Calculations with GLLB-SC in GPAW 26.7.0 were used to determine at which biaxial strain in the (110) plane the minimum direct gap of MgIn4HgS8 (F-43m) comes to 1.9 eV, within 0.1 eV. The crystal structures used here had been relaxed beforehand with r2SCAN. Runs are available at 0, +1.5, +3 and +4.5 % and at no other settings, which means the setting in question can only be one of these.

The initial run is made at 0 % and gives 2.2 eV.

With the first run placed at an extreme setting and its result too high, the remaining choices all lay on one side of it. The search therefore continued with +1.5 %, and the result there was 1.9 eV.

This satisfies the tolerance, and the search is complete.